This section determines which biaxial strain in the (0001) plane brings the minimum direct gap of ZnS (R3m) to 2.774 eV within 0.005 eV, using r2SCAN in the unnamed code. Calculations are available only at -0.8, 0, +0.8 and +1.6 %.

The initial run is made at +0.8 % and gives 2.740 eV.

A value below the target after one run leaves the direction open, so the next run is placed at 0 %. The result is 2.762 eV.

A straight line through the last two runs reaches the target at about -0.44 %. The nearest available setting is -0.8 %, which gives 2.774 eV.

The result is close enough to 2.774 eV to lie within the tolerance, so the search stops here.